## On the choice of biaxial strain in the (010) plane that gives PbF2 (Pnma) a desired volume per atom

This section follows a search for the biaxial strain in the (010) plane that gives PbF2 (Pnma) a volume per atom of 16.87 Å³, within 0.02 Å³, the volume per atom being calculated with SevenNet-0 in SevenNet 0.13.0. It should be kept in mind that the available settings are restricted to -1, -0.5, 0, +0.5 and +1 %, and no calculation can be performed between or beyond them.

At 0 %, the starting point, the result is 16.77 Å³. It is known that stretching a crystal usually gives it more volume. With the current value too low, this fixes the side on which the search must continue, and the run with +0.5 % returned 16.88 Å³. This lies within the tolerance, and the search ends here. If one interpolates between the runs, the value of exactly 16.87 Å³ corresponds to about +0.455 %.